Worked example: searching crystals of space group Im-3m for a target density

The task: among 17 crystals of space group Im-3m, find one with a density of 13.9 g/cm³, give or take 0.5 g/cm³. Each candidate is calculated separately with PBEsol, using the unnamed code. The candidates and their known mean atomic mass are as follows.

```
candidate   mean atomic mass (u)
W3Mo5                      128.9
Sc4Al3Ru                    45.2
LiMg4B3N6                   15.8
K3W4O12                     55.0
LaY3Al4O12                  35.3
La3YAl4O12                  40.3
W7Mo                       172.9
Na3W4O12                    52.4
Ca4LiB3N6                   20.3
Li3W4O12                    49.9
Al4Ni3Ag                    49.0
MnNi4Ge3                    63.4
Ti3W5                      132.9
Cs4Br3Cl                   100.9
Al4NiRu3                    58.7
HfV3Co4                     70.9
Mn3AlCo4                    53.4
```

This trend holds for crystals of space group Im-3m in earlier results: a higher mean atomic mass mostly comes with a higher density. It helps us decide which candidate to try.

Our first calculation is for Sc4Al3Ru, and it gives a density of 4.2 g/cm³.

Being below the target, the result points to a higher mean atomic mass. For Ti3W5 (mean atomic mass 132.9 u), the calculation gave 14.2 g/cm³.

So this crystal is the one we were looking for.